## Adjusting pressure in Ga2TeS2 (I4_1md) until the mean nearest-neighbour distance matches the target

Question for this entry: at which pressure does the mean nearest-neighbour distance of Ga2TeS2 (I4_1md) come to 2.3382 Å (within 0.0010 Å)? I answer it with PET-OMat-S+D3(BJ) runs in UPET. The settings open to me are 0, 1, 2 and 4 GPa, and nothing else.

Run 1 at 0 GPa: 2.3541 Å. Result is too high. From physics, pressure usually brings the atoms closer together. Next I ran 2 GPa, and it gave 2.3380 Å. This is within tolerance, so the search ends after two runs.